# The biaxial strain in the (10-10) plane at which CrSb (NiAs type) reaches a set Fermi velocity

This section looks for the biaxial strain in the (10-10) plane that gives CrSb (NiAs type) a Fermi velocity of 4.43 ×10⁵ m/s, within 0.03 ×10⁵ m/s. All runs use SCAN in VASP 6.6.1. A prior relaxation with PBEsol provided the structures for these calculations. Calculations are available only at 0, +1.2, +2.4 and +3.6 %.

The starting point is +1.2 %. There the value is 4.87 ×10⁵ m/s.
The result is too high. A single run cannot show the direction. The next run is at +3.6 %, and it gives 4.44 ×10⁵ m/s.
The result matches the target of 4.43 ×10⁵ m/s within the tolerance. No further run is needed.